Finding a crystal with a specified formation energy among crystals of four elements

Which of 16 crystals of four elements reaches a formation energy of −1.643 eV/atom, within 0.070 eV/atom? We answer by computing candidates in turn with MACE-MPA-0 in MACE. Previous calculations provide the mean nearest-neighbour distance for all candidates. The table below collects them.

| candidate | mean nearest-neighbour distance (Å) |
|---|---|
| InAg3Bi2O6 (C2/m) | 2.158 |
| MgZn2Cd2O5 (C2/m) | 2.149 |
| BaPbSO2 (P4/mmm) | 2.487 |
| Al6GaSbAs6 (R3m) | 2.485 |
| Sr6SiGeO2 (Pmma) | 2.670 |
| TaSbP4O10 (Pc) | 1.667 |
| AlGaIn4As6 (P3m1) | 2.589 |
| ZrAlInNi2 (Cmmm) | 2.623 |
| Hf2SnPbO6 (P4/mmm) | 2.244 |
| K6TaNbO16 (C2) | 1.853 |
| Al2In2AsP3 (Amm2) | 2.451 |
| NbMnNiIr (Pmm2) | 2.636 |
| AlGa5Sb3P3 (P3m1) | 2.473 |
| SrCaRh3O8 (R3m) | 2.074 |
| Co3PtSi3Ge (Pm) | 2.313 |
| Nb3SnPb2O9 (P-3m1) | 2.206 |

Among crystals of four elements, those with a larger mean nearest-neighbour distance mostly have a higher formation energy, according to earlier results. The search uses this trend.

We compute BaPbSO2 first and obtain −1.396 eV/atom. Since the value is above the target, we try Al2In2AsP3, with a smaller mean nearest-neighbour distance of 2.451 Å. This gives −0.401 eV/atom. The result for Al2In2AsP3 moved away from the target, against the rule of thumb. The mean nearest-neighbour distance is therefore not the only factor. The search continues. Since the value is above the target, we try K6TaNbO16, with a smaller mean nearest-neighbour distance of 1.853 Å. This gives −1.585 eV/atom. The search is complete after three runs, as this crystal meets the target within the tolerance.